Among 12 crystals of three elements, one with an effective hole mass of 0.942 mₑ (tolerance 0.050 mₑ) is sought. Candidates are calculated one by one using PBE in FLEUR. All structures were first relaxed with PBEsol and then used as input.

Starting point: band gap per candidate, from earlier calculations.

```
candidate                   band gap (eV)
BaMg2As2 (P-3m1)                    1.116
ScTaO4 (P-4m2)                      2.640
CsGeCl3 (cubic perovskite)          0.654
AlInO3 (P6_3/mmc)                   2.377
Li2SnO2 (P-3m1)                     0.803
ZrSiC2 (R3m)                        0.988
MgRh2O4 (spinel)                    1.157
Li2CuI3 (P-3m1)                     1.659
CsLuS2 (R-3m)                       1.987
AgAuO (Cmme)                        0.456
CaMg2As2 (P-3m1)                    1.214
Cu3AgO2 (R-3m)                      0.731
```

Earlier results for crystals of three elements show that those with a larger band gap mostly have a larger effective hole mass. This guides the choice of candidates.

First candidate: AgAuO. Calculated effective hole mass: 0.290 mₑ. This is too low, so a crystal with a larger band gap is next: BaMg2As2, with 1.116 eV. It gives 0.268 mₑ. The value for BaMg2As2 went the wrong way, which shows that band gap is not all that counts. The search proceeds. Since the result is below target, Li2CuI3 is chosen for its larger band gap of 1.659 eV. It gives 0.951 mₑ. The value agrees with 0.942 mₑ within tolerance, which identifies this crystal as the one being searched for.